## Setting the mean nearest-neighbour distance of GaAs (zinc blende) by pressure

Calculations with PET-OMat-S+D3(BJ) in UPET 0.3.1 are used to locate the pressure at which the mean nearest-neighbour distance of GaAs (zinc blende) equals 2.438 Å to within 0.001 Å. Runs are available only at 0, 0.5, 1, 1.5 and 2 GPa.

A first calculation at 0 GPa yields 2.462 Å. The current value is too high, and pressure usually brings the atoms closer together. This points to 0.5 GPa as the next setting. It gives 2.456 Å. From the last two runs, a straight line places the target at roughly 2.00 GPa, so the nearest available setting, 2 GPa, is run next and gives 2.438 Å. This is within the tolerance, and the search ends.